Strain along [1-100] under uniaxial stress as a means of setting the uniaxial stress of InBO3 (R-3c)

We determine the strain along [1-100] under uniaxial stress at which the uniaxial stress of InBO3 (R-3c) reaches -2.13 GPa to within 0.40 GPa, using PBEsol calculations in Quantum ESPRESSO 7.5. The search is restricted to the discrete settings -2, -1, +1 and +2 %.

Starting at +2 %, we obtain 4.30 GPa. The result to date is too high. It is established that more stretching needs more tensile stress, so the search continues with -1 %, for which a value of -2.22 GPa is obtained. The result agrees with -2.13 GPa to within the tolerance, so the search ends here, after two runs in total.